## Li2CN2 (I4/mmm): solving for the pressure at a given volume per atom

We want the pressure at which Li2CN2 (I4/mmm) has a volume per atom of 10.289 Å³, to within 0.080 Å³. The runs use PW91 in VASP. The available settings are 0, 3, 6 and 9 GPa. There are no runs at any other setting.

First run, at 6 GPa: 10.724 Å³. Current value: too high. The physics says that pressure lowers the volume per atom, so the next setting is 9 GPa, and it yields 10.291 Å³. That meets the target of 10.289 Å³ within the tolerance, which ends the search.